### Which biaxial strain in the (001) plane gives Ni2Pt4SiGe2 (Amm2) the wanted density

At what biaxial strain in the (001) plane does the density of Ni2Pt4SiGe2 (Amm2) reach 14.52 g/cm³, within 0.02 g/cm³? Calculations with PBEsol in VASP answer the question. The calculations could be run only at -3, -2, -1 and 0 %.

We start at 0 %. The result is 14.17 g/cm³. The value stands too low at this point. Because stretching a crystal usually lowers its density, the right move is clear. The search goes to −2 %. There it finds 14.42 g/cm³. Following a straight line through the last two points leads to about −2.8 %. The nearest setting on offer is −3 %, and it yields 14.52 g/cm³. The value falls within the tolerance. With three runs, the search is complete.